### Search over pressure for a specified bulk modulus of CaMg2Bi2 (P-3m1)

The aim is to find the pressure that brings the bulk modulus of CaMg2Bi2 (P-3m1) to 43.9 GPa, within a tolerance of 0.8 GPa. The calculations are carried out with PBEsol in VASP. The accessible settings are limited to 0, 1, 2 and 4 GPa, and the answer is therefore confined to these values.

A first calculation was made at 0 GPa. It gave 38.2 GPa. Because the first run was made at the extreme setting and its result was too low, the search can proceed in one direction only. The run at 2 GPa followed and gave 46.3 GPa.

A linear estimate from the last two results places the target near 1.4 GPa. The run at 1 GPa, the closest setting available, gave 42.3 GPa. The target of 43.9 GPa is bracketed by the results for 1 GPa and 2 GPa, which are neighbours among the available settings. Both miss the tolerance, so no setting is accepted. The result for 1 GPa is the closest, at 42.3 GPa. By linear interpolation the target would be reached at about 1.4 GPa.